Which of 9 crystals that contain titanium has a bulk modulus of 100 GPa, within 5 GPa? We calculate the bulk modulus for one candidate at a time, using PET-OMat-S in UPET 0.3.1.

The table below lists the volume per atom of each candidate. These values come from earlier calculations.

| candidate | volume per atom (Å³) |
|---|---|
| TiTa3B4 (Pm-3m) | 12.00 |
| TiNbMo2O10 (P4mm) | 14.58 |
| MgTi2CoO6 (R3) | 10.56 |
| HfTiV2Si4 (Pm) | 14.62 |
| Ti2Ta2Si3Ge (Pm) | 15.84 |
| Ti3AlCoNiRh2 (Amm2) | 13.98 |
| Li2TiAl (Heusler) | 14.88 |
| Ti2Al2Cu (R3m) | 15.91 |
| HfTiV2O8 (P1) | 11.08 |

For crystals that contain titanium, earlier results show that the volume per atom and the bulk modulus mostly move in opposite ways. So a larger volume per atom points to a lower bulk modulus. I chose candidates with this in mind. First we calculate Ti3AlCoNiRh2. It gives 163 GPa. The value is too high, so the next crystal needs a larger volume per atom. We try Ti2Al2Cu (15.91 Å³) and get 99 GPa. This is within the tolerance. So this crystal is the one, found after two runs.